Finding the share of Te replaced by Se that gives RuTe2 (Pa-3) the wanted volume per atom

Using PET-OMat-S in UPET 0.3.1, I searched for the share of Te replaced by Se at which the volume per atom of RuTe2 (Pa-3) equals 18.010 Å³, within a tolerance of 0.200 Å³. Runs are possible only at the following settings: 0, 37.5, 50, 75 and 100 %.

The first run, at 75 %, gave 19.134 Å³.

This value is too high. As one run does not show which way to go, I tried 100 % next, which gave 17.972 Å³. As this is within the tolerance, no further runs were needed. The search took two runs in total.